# Finding the biaxial strain in the (010) plane that gives HfTiO4 (P2_1/m) a chosen volume per atom

This section searches for the biaxial strain in the (010) plane that gives HfTiO4 (P2_1/m) a volume per atom of 11.649 Å³, within 0.040 Å³, using PBE in VASP. Only the settings -2.4, -1.2, 0, +1.2 and +2.4 % can be used for runs.

At 0 %, the first calculation gives 11.870 Å³.

The current value is too high. Since stretching a crystal usually gives it more volume, the next setting has to lie on the side that corrects this, which is -2.4 %. It gives 11.459 Å³.

Fitting a straight line to the last two runs places the target at about -1.3 %. We take -1.2 %, the nearest available setting, which yields 11.667 Å³.

Since this is close enough to 11.649 Å³, within the tolerance, no further runs are needed. The search took three runs in total.

All runs described so far are summarized below, listed in the order they were performed.

| strain (%) | volume per atom (Å³) |
|---|---|
| 0 | 11.870 |
| -2.4 | 11.459 |
| -1.2 | 11.667 |